Which of 13 crystals that contain silver has a mean nearest-neighbour distance of 2.103 Å, within 0.030 Å? To find out, the mean nearest-neighbour distance is calculated with r2SCAN+D3(BJ) in the unnamed plane-wave code for one candidate at a time.

The mean atomic mass of each candidate is already known and is listed in the table below.

```
candidate                 mean atomic mass (u)
AgGaS2 (I-42d)                            60.4
AgWO3 (cubic perovskite)                  67.9
Cu2AgPt (I4/mmm)                         107.5
GaAgO2 (P4/mmm)                           52.4
AlGa2Ag3Se3S3 (Cm)                        68.6
Mg2AlAgS4 (I-42m)                         39.0
Ag2GeTeS2 (Imm2)                          80.0
LiAgAuSn (F-43m)                         107.6
LaTi2AgO6 (P4/mmm)                        43.9
Ag3Au (I4/mmm)                           130.1
LiTi4CuAg2 (P4mm)                         59.7
AgBr (zinc blende)                        93.9
AgPO3 (Fd-3m)                             37.4
```

Earlier results for crystals that contain silver show that those with a higher mean atomic mass mostly have a larger mean nearest-neighbour distance. We use this to guide the choice among the candidates.

Starting with LiTi4CuAg2, we obtain a mean nearest-neighbour distance of 2.716 Å.

This is too high, so the next candidate should have a lower mean atomic mass. We take AgPO3, with a mean atomic mass of 37.4 u, and obtain 1.847 Å.

A straight line through the last two results puts the target at a mean atomic mass of about 44.0 u. Of the candidates left, LaTi2AgO6 comes nearest, at 43.9 u, and it gives 2.079 Å.

The result agrees with the target within the tolerance, so the search ends with this crystal.